At which pressure does the volume per atom of NiIrRu2 (P2/m) come to 13.16 Å³, to within 0.04 Å³? This question is addressed through PBE calculations carried out in GPAW. The runs are restricted to 0, 5, 10 and 20 GPa, and no other settings are available.

The initial run was made at 0 GPa and produced 13.37 Å³.

The value obtained so far is too high. Since pressure lowers the volume per atom, the next run was made at 5 GPa, which gives 13.14 Å³.

This value agrees with the target of 13.16 Å³ within the tolerance, and the search ends here.

If the runs are interpolated, 13.16 Å³ exactly is expected at approximately 4.57 GPa.